The aim is to find, among 12 crystals that contain tin, one whose transverse speed of sound is 3.586 km/s within 0.100 km/s. Candidates are done one at a time, with SevenNet-l3i5 in SevenNet.

For all candidates the mean atomic mass is known in advance.

```
candidate,structure,mean atomic mass (u)
Co3Cu3Sn2,Amm2,75.61
TiSi2SnO8,I-4m2,29.23
Cu2HgSnTe4,Ama2,119.60
Cu6SnSb,P4/mmm,77.72
Ni2Cu3AgSn2,Pm,81.66
Cu2HgSnSe4,I-4,95.28
KLaSn2O6,P4/mmm,51.14
Ba2ScSnO6,Fm-3m,53.43
KSn2BiO6,Amm2,58.15
Mg2SiSnN4,C2,31.43
SnSiO4,P2,35.13
SnPbSO2,P4/mmm,77.99
```

Among crystals that contain tin, those with a higher mean atomic mass mostly have a lower transverse speed of sound. Earlier results show this. The search uses it.

The search starts with TiSi2SnO8, whose transverse speed of sound is 4.192 km/s.

The value is too high. So the next pick is KLaSn2O6, whose mean atomic mass is higher, at 51.14 u. It gives 3.641 km/s.

This is the crystal sought. The search took two runs.